Which of 15 crystals of four elements has a band gap of 1.2 eV, within 0.1 eV? We calculate the band gap with r2SCAN+D3(BJ) in GPAW, one candidate at a time. The structures used here were relaxed beforehand with r2SCAN, another method.

The table below gives the mean atomic mass of each candidate, which we know beforehand.

```
candidate	structure	mean atomic mass (u)
AlGaIn2N4	Cm	48
Ga5InSbAs5	P3m1	80
Zn2Al3InO8	R-3m	32
ZnInBiTe	R3m	129
Cd2HgTe2S	Imm2	119
InAg3Au3Sn	P-6m2	144
NaSr2SiCl	P4mm	52
Si2GePbO8	C2	39
K2GeSnI6	Pm	103
AlInB2Sb4	P-4m2	81
CsPbIBr2	P4/mmm	125
InCuSeS	I2_12_12_1	72
GaInSbAs	P4mm	95
Cs2LiInCl6	R-3m	60
K2GeSnCl6	Pm	48
```

Among crystals of four elements, earlier results show that the band gap is mostly smaller when the mean atomic mass is higher. This guides our choice of candidate.

We start with InAg3Au3Sn. The calculation gives 0.0 eV. The result is below the target. Following the rule of thumb, we move to a lower mean atomic mass and choose Cd2HgTe2S (119 u), which gives 0.5 eV. A linear estimate from the last two results suggests a mean atomic mass of about 84 u. Among the crystals still left, AlInB2Sb4 is nearest, at 81 u. Its result is 0.0 eV. Against our expectation, AlInB2Sb4 gives a result further from the target. Clearly more than the mean atomic mass matters here, and we carry on. We are below the target, so we go to NaSr2SiCl, whose mean atomic mass of 52 u is lower. This gives 0.0 eV. To bring the value up toward the target, we try Zn2Al3InO8, with a lower mean atomic mass of 32 u. The result is 3.5 eV. The result is above the target. Following the rule of thumb, we move to a higher mean atomic mass and choose AlGaIn2N4 (48 u), which gives 1.1 eV. We are now close enough to the target of 1.2 eV, and this crystal is the one we wanted.